## Finding the share of Mo replaced by Cr that gives TiMoN2 (P-6) a chosen shear modulus

This search uses PET-OMat-S in UPET to find the share of Mo replaced by Cr at which TiMoN2 (P-6) reaches a shear modulus of 125.9 GPa within 0.9 GPa. The available settings are 0, 33.3, 66.7 and 100 %. Any answer therefore has to be one of these values.

A first run at 0 % returns 134.3 GPa.

With the starting setting at one extreme and its result too high, the remaining options all lay in one direction. Following that direction, 33.3 % was run next and gave 125.4 GPa. This meets the target within the tolerance, and the search stops here. All together, two runs were made.